# Worked example: choosing from films with (110) faces by electron affinity

Worked exercise: from a list of 14 films with (110) faces, identify one with an electron affinity of 1.1 eV, give or take 0.2 eV. The calculations use LDA in CP2K and are done one by one. It should be borne in mind that the atomic positions and cell shapes come from a prior relaxation with PBE.

Earlier calculations have provided the band gap for every candidate. These are collected in the following table.

```
candidate,crystal structure,film,band gap (eV)
InSb(110),zinc blende,9.4 Å,0.649
In2AsP(110),–,"8 Å, As at the surface",0.960
InN(110),zinc blende,7.1 Å,0.595
CsTlICl(110),P4mm,3.5 Å,2.816
Pb2SeS(110),P4mm,18.4 Å,0.888
SnSiO4(110),I4_1/amd,7.0 Å,1.456
Y2Sc2InN5(110),I4/mmm,4.8 Å,0.961
BAs(110),zinc blende,20.4 Å,0.359
Na4H3F(110),P4/mmm,9.6 Å,3.450
LaOF(110),half-Heusler,8.2 Å,4.004
ScAl2GaN4(110),P4mm,10.7 Å,0.909
YN(110),rock salt,3.5 Å,0.898
K2MgMnF6(110),C2/m,9.3 Å,2.193
TiO2(110),–,"10 Å, O at the surface",1.222
```

In earlier results for films with (110) faces, those with a larger band gap have mostly had a smaller electron affinity, so we choose candidates with this in mind. The first candidate is InSb(110), whose electron affinity comes out at 4.1 eV. Too high, so a larger band gap is wanted. We take CsTlICl(110) (2.816 eV), which yields 2.3 eV. The result is above the target. The next candidate should have a larger band gap, and Na4H3F(110), at 3.450 eV, gives 1.2 eV. This is the crystal that meets the target of 1.1 eV, and we stop after three runs.